# Finding the biaxial strain in the (0001) plane that gives HfS2 (CdI2 type) its desired mean nearest-neighbour distance

At which biaxial strain in the (0001) plane does the mean nearest-neighbour distance of HfS2 (CdI2 type) reach 2.548 Å, within 0.002 Å? Calculations with PBE+D3(BJ) in VASP are used to answer this question. Calculations are available only at the following settings: -3, -1.5, 0, +1.5 and +3 %.

At 0 %, the starting point, the calculation returns 2.536 Å. It is well established that stretching a crystal usually moves its atoms apart. As the current result was too low, the setting +3 % was the sensible next choice, and it returned 2.559 Å. A straight line through the previous two results meets the target at approximately +1.6 %. Running at the nearest available setting, +1.5 %, gives 2.547 Å. The result falls within the tolerance, which concludes the search.